### Biaxial strain in its plane needed for BiSb3Te2Se4 (single layer) to reach a target electron affinity

Calculations with HSE06@PBE in GPAW were run to find the biaxial strain in its plane that brought the electron affinity of BiSb3Te2Se4 (single layer) to 4.764 eV within 0.020 eV. Structural relaxation had been done separately, with PBE. No runs could be made outside the settings -1.6, -0.8, 0, +0.8 and +1.6 %.

Run one was done at 0 % and gave 4.588 eV. The result fell short of the target, and a single run did not show which way to go. A second run at +1.6 % gave 4.770 eV. The result met the target of 4.764 eV within the tolerance, so no further runs were made.